The task is to identify which of 14 crystals that contain zirconium reaches a longitudinal speed of sound of 7.680 km/s within 0.100 km/s. Calculations with PET-OMat-S in UPET treat one candidate at a time.

The mean atomic mass of each candidate is already known and is listed below.

```
candidate   structure  mean atomic mass (u)
Zr2HfSi3N8         P1                 39.80
ZrTiVSi3         Amm2                 45.71
Zr6HfVN8         P2/m                 55.55
ZrHfRuN3       P2_1/m                 68.80
Zr3CN2           C2/m                 52.28
Zr3TaSi8         C222                 56.61
ZrHfTiAlN        Pmma                 71.71
Zr2HfMoN4        C2/m                 64.11
ZrVMnOs         F-43m                 96.83
ZrVO4              Pc                 34.36
ZrHfPd6        P4/mmm                113.53
Zr2CrCN2        P-3m1                 45.74
ZrNb2CN2         Imm2                 52.84
ZrPtSi2        Pmn2_1                 85.62
```

Among crystals that contain zirconium, a higher mean atomic mass mostly goes with a smaller value of longitudinal speed of sound, according to earlier results. The search makes use of this. Starting with Zr2CrCN2, the longitudinal speed of sound is found to be 8.154 km/s. To bring the value down, the next candidate is Zr6HfVN8, with a higher mean atomic mass of 55.55 u. Its result is 7.216 km/s. The last two results, joined by a straight line, point to a mean atomic mass of about 50.70 u. Zr3CN2, with 52.28 u, is the closest remaining candidate and gives 7.894 km/s. Too high a value calls for a higher mean atomic mass, so ZrNb2CN2 (52.84 u) follows. It gives 7.713 km/s. The crystal therefore meets the requirement, and no further candidate is examined.